Determination of the strain along [0001] under uniaxial stress at which Co3Ge2Se2 (R-3m) attains a prescribed density

For Co3Ge2Se2 (R-3m), the strain along [0001] under uniaxial stress is sought at which a density of 8.029 g/cm³ is obtained, with a tolerance of 0.009 g/cm³. All runs were carried out with PBEsol in VASP. Runs are possible at -2.4, -1.2, 0, +1.2 and +2.4 % only, and no other settings were considered.

A first run at +2.4 % gives 7.899 g/cm³. Because stretching a crystal usually lowers its density, and the current value is too low, the search was moved to 0 %. There, 7.987 g/cm³ was obtained. A linear estimate from the last two runs places the target at about -1.1 %. The calculation is therefore performed at -1.2 %, the closest available setting, and yields 8.030 g/cm³. This result meets the target within the tolerance. The search was accordingly concluded, three runs having been made in all.